Finding a crystal of the desired maximum zone-centre phonon frequency without LO shift among crystals of space group C2/m

We looked for a crystal with a maximum zone-centre phonon frequency without LO shift of 260.9 cm⁻¹, within 20.0 cm⁻¹, among 11 crystals of space group C2/m. Each candidate was calculated in turn with LDA in CP2K 2026.2.

For each candidate, the mean nearest-neighbour distance was available from previous calculations, as the table shows.

\begin{tabular}{lr}
\hline
candidate & mean nearest-neighbour distance (Å) \\
\hline
SiSnC & 1.88 \\
Sc2O3 & 2.01 \\
GaIn2Se3 & 2.56 \\
Ge & 2.40 \\
Ni3Sn2Sb2 & 2.55 \\
Bi2Sb4Te3Se6 & 2.87 \\
Ge3SnTe4 & 2.95 \\
Ge7TeSe6 & 2.76 \\
InS & 2.53 \\
Ca5SeS4 & 2.80 \\
Cd2Si2Te3S3 & 2.47 \\
\hline
\end{tabular}

Previous results had indicated that, among crystals of space group C2/m, a larger mean nearest-neighbour distance usually meant a lower maximum zone-centre phonon frequency without LO shift, and candidates were chosen with this in view.

The search began with Ge7TeSe6, which gave 182.9 cm⁻¹.

Since the result was too low, the search moved to GaIn2Se3, a crystal with a smaller mean nearest-neighbour distance of 2.56 Å. Its value was 248.4 cm⁻¹.

With this, the crystal in question had been found, and the search concluded.